Here we search 10 crystals of space group P-3m1 for one with a formation energy of −0.5166 eV/atom, with a tolerance of 0.1000 eV/atom. Each step is an SCAN calculation in VASP for a single candidate.

Each candidate's mean atomic mass is known in advance and appears in the table.

```
candidate  mean atomic mass (u)
CsMo2BiO8                    55
TaNbC                        95
Al3Ni2                       40
CsAu3S2                     131
LuYAl2O6                     41
LaScAl2O6                    33
Sr2CaSe3                     75
LaLuAl2O6                    46
Nb4W5                       143
Li2GaRhO4                    31
```

A useful pattern from earlier results: among crystals of space group P-3m1, a higher mean atomic mass mostly comes with a higher formation energy. We will use this as a guide.

1. The first candidate is Sr2CaSe3, and its formation energy comes out as −2.3131 eV/atom.
2. Since the value falls short, we look for a higher mean atomic mass. CsAu3S2 has 131 u, and its result is −0.6146 eV/atom.

This crystal matches the target closely enough, and the search is complete.